**Search among crystals that contain zirconium for a target formation energy**

The search covers 14 crystals that contain zirconium, with a target formation energy of -3.206 eV/atom and a tolerance of 0.100 eV/atom. Calculations are made with PBEsol in GPAW 26.7.0, one candidate at a time.

For each candidate, the mean nearest-neighbour distance from previous calculations is shown in the table below.

\begin{tabular}{lrr}
\hline
candidate & structure & mean nearest-neighbour distance (Å) \\
\hline
Zr3SiO8 & P2/m & 1.955 \\
ZrHfSi2O8 & I-4 & 1.745 \\
ZrTiN2 & P4/mmm & 2.198 \\
ZrVW & Imma & 2.772 \\
ZrFe6SiGe5 & P-6m2 & 2.457 \\
ZrZn2 & cubic Laves & 2.720 \\
ZrTa3C4 & Pmmm & 2.228 \\
ZrNbPb2O6 & Pmm2 & 2.097 \\
ZrW5N6 & C2/m & 2.082 \\
ZrVSi4 & F222 & 2.553 \\
Zr2Si3GeN8 & Pm & 1.803 \\
ZrHf2TiSe8 & I-4 & 2.547 \\
ZrFe6Si6 & P6/mmm & 2.401 \\
ZrGeSn2O8 & Pm & 1.995 \\
\hline
\end{tabular}

Among crystals that contain zirconium, a larger mean nearest-neighbour distance has mostly been found together with a higher formation energy in earlier calculations, and the search is guided accordingly.

1. The search starts with ZrVW, for which -0.084 eV/atom is obtained.
2. Too high. A smaller mean nearest-neighbour distance is chosen next, that of Zr2Si3GeN8 (1.803 Å), which yields -1.009 eV/atom.
3. Since the value is too high, ZrHfSi2O8 is calculated next for its smaller mean nearest-neighbour distance of 1.745 Å. The result is -3.156 eV/atom.

This matches -3.206 eV/atom within the tolerance, so the search is concluded with this crystal.